### Searching crystals of four elements for a wanted effective hole mass

The task is to find, among 9 crystals of four elements, a crystal with an effective hole mass of 0.98 mₑ give or take 0.09 mₑ. We work through the candidates one by one, using PBE in VASP 6.6.1. Before these calculations, all structures were relaxed with r2SCAN. The table below gives the minimum direct gap for each candidate, taken from earlier calculations.

```
candidate    structure  minimum direct gap (eV)
LuInSi2O7           C2                     3.63
Zn2Pb3Te4Se       C2/m                     0.44
ZnCdSnO3          Pmm2                     0.82
Sr2TaInO6        Fm-3m                     4.27
LuScSi2O7           C2                     4.80
BaSr2Zr3O9       P-3m1                     3.51
Zr2TiPb3O9          Pm                     2.80
TiZnCu2Se4       I-42m                     0.56
BaSr2Hf3O9       P-3m1                     3.96
```

Earlier results for crystals of four elements show that those with a larger minimum direct gap mostly have a larger effective hole mass as well. We use this to guide the choice among the candidates.

The first candidate is LuInSi2O7, and its effective hole mass comes out at 2.93 mₑ. The result is above the target. We therefore move to a smaller minimum direct gap and try Zn2Pb3Te4Se (0.44 eV), which gives 0.37 mₑ. Joining the last two results with a straight line points to a minimum direct gap of about 1.20 eV. Among the remaining crystals, ZnCdSnO3 is closest with 0.82 eV. It yields 1.03 mₑ. This is the crystal we were looking for.